At which strain along [001] under uniaxial stress does the mean nearest-neighbour distance of LaAlO3 (I4/mcm) reach 2.0240 Å, within 0.0008 Å? We answer this with PET-MAD-S 1.6 calculations in UPET. Runs can be carried out only at -3, -1.5, 0, +1.5 and +3 %, with no intermediate settings.

The first run, at 0 %, gives 2.0309 Å. -1.5 % is chosen next because the value is too high and stretching a crystal usually moves its atoms apart. This run gives 2.0240 Å. This value falls inside the tolerance, which concludes the search.